This search identifies, among 10 films that contain nitrogen, a crystal whose ionisation energy equals 4.14 eV within 0.10 eV, calculating one candidate at a time (PBE, GPAW).

The mean nearest-neighbour distance of each candidate is known from earlier calculations, as listed below.

```
candidate      crystal structure                   film  mean nearest-neighbour distance (Å)
Al2PN(11-20)                 R3m                  7.0 Å                                 1.98
BN(11-20)               wurtzite                  7.7 Å                                 1.50
ZnSiN2(11-20)               R-3m                  5.7 Å                                 1.84
YAl3N4(11-20)               P3m1                  8.2 Å                                 1.91
Ge2N2O(110)                    –  9 Å, N at the surface                                 1.80
ScN(110)               rock salt                  9.6 Å                                 2.12
ZnSnN2(11-20)                R3m                 10.2 Å                                 2.02
AlB2N3(100)                 Imm2                  4.1 Å                                 1.55
Al3PN2(110)               Cmc2_1                 15.1 Å                                 1.97
Sn3N4(0001)               P6_3/m                  6.9 Å                                 2.01
```

Among films that contain nitrogen, a larger mean nearest-neighbour distance has mostly gone with a lower ionisation energy in earlier results, and this guides the search. We start with Al2PN(11-20), whose ionisation energy comes out as 5.29 eV. Since the value lies above the target, we turn to ScN(110), whose mean nearest-neighbour distance is larger at 2.12 Å. It gives 3.39 eV. Linear estimation suggests a mean nearest-neighbour distance of about 2.06 Å. Among those left, ZnSnN2(11-20) (2.02 Å) is closest, with a result of 5.04 eV. No untried candidate has a mean nearest-neighbour distance between 2.02 Å and 2.12 Å, the interval implied by the results so far and by the rule guiding the search. The search therefore ends without a match. The closest result is 3.39 eV, for ScN(110).